Question: at which biaxial strain in the (100) plane does the volume per atom of AlCu3Ag4 (Pmm2) reach 14.33 Å³, within 0.02 Å³? Calculations with LDA in CP2K answer it. Runs are available only at 0, +1, +2 and +3 %.

Starting at 0 % gives 14.22 Å³.

So far the value is too low. The search moves to +1 % because stretching a crystal usually gives it more volume. Result: 14.34 Å³.

This is within the tolerance. The search ends.

Interpolating between the runs gives about +0.92 % for exactly 14.33 Å³.